Below, 11 crystals that contain silver are examined one at a time until one has a shear modulus within 1 GPa of 15 GPa. Each shear modulus is calculated with PET-OMat-S in UPET. We already have the volume per atom of every candidate from earlier calculations. These values are:

| candidate | structure | volume per atom (Å³) |
|---|---|---|
| Cd3CoCu3Ag | P4mm | 15.7 |
| Sc2Hf2Cu3Ag | I4mm | 17.9 |
| CoCu4Ag3 | Pmm2 | 14.0 |
| CuAgSnBi | P3m1 | 23.2 |
| Ag2AuPdSn2 | P4/nmm | 20.1 |
| ScAg | CsCl type | 20.3 |
| NiCuAg4Sn2 | P-4m2 | 17.4 |
| NaYInAg | P4mm | 25.5 |
| Ag2O | CdI2 type | 14.7 |
| Mg5Ag3 | Amm2 | 19.6 |
| NiCuAg | P3m1 | 13.5 |

The choice is guided by what earlier results show for crystals that contain silver: where the volume per atom is larger, the shear modulus is mostly lower.

1. First we calculate Sc2Hf2Cu3Ag, which gives 30 GPa.
2. Since the result exceeds the target, the next choice is CuAgSnBi, whose volume per atom of 23.2 Å³ is larger. It yields 14 GPa.

So this is the crystal that was looked for, and no further candidates need to be checked.